We want to find the biaxial strain in the (001) plane at which Ge3SnSe2S2 (Pm) has a minimum direct gap of 1.70 eV, allowing a tolerance of 0.02 eV. The calculations use GLLB-SC in GPAW. Before these calculations, all structures were relaxed with rev-vdW-DF2. The available settings for this search are -1.5, 0, +1.5 and +3 %, so the answer has to be taken from these alone.

A first calculation at +3 % gives a value of 1.90 eV. Since the value from the first run is too high and that run already used the end of the range, every remaining candidate lies on one side. The next candidate, +1.5 %, gives 1.84 eV. A straight line through the last two runs reaches the target at about −2.0 %. The nearest available setting is −1.5 %, which gives 1.43 eV. From a straight line through the latest two values, the target falls at roughly +0.5 %. Running the nearest setting, 0 %, gives 1.70 eV. Since this matches the target of 1.70 eV within the tolerance, no further runs are needed.